The band gap of crystals that contain tin: a screening

Which of 13 crystals that contain tin has a band gap of 1.0 eV, within 0.2 eV? We calculate the band gap with G0W0@HSE06 in VASP 6.6.1, one candidate at a time. HSE06 provides the relaxed crystal structures that these calculations start from. The table below lists the mean atomic mass of each candidate, which is already known:

```
candidate	mean atomic mass (u)
Cd2Ag4GeSnS8 (Pm)	69
ZrGe2SnO6 (P4/mmm)	45
Li8SnPbO8 (Amm2)	28
BaSnPbO4 (Cmc2_1)	75
CaSn2PbO6 (P4/mmm)	58
BaCaSnO4 (Cmc2_1)	51
Li8SiSnO8 (Amm2)	18
Li8ZrSnO8 (Amm2)	22
SnO2 (rutile)	50
Cd2Sn2AsP3 (C2)	79
Sr2ZrSnO6 (P4/mmm)	48
BaSnO3 (cubic perovskite)	61
CdAg2SnTe3S (Cc)	108
```

Earlier results for crystals that contain tin guide the search. In these crystals, the band gap is mostly smaller when the mean atomic mass is higher.

A first calculation for CdAg2SnTe3S yields 0.6 eV. Too low, so we pick a crystal with a lower mean atomic mass, namely Cd2Sn2AsP3 at 79 u. It yields 1.0 eV. That matches the target of 1.0 eV, and the search stops after two runs.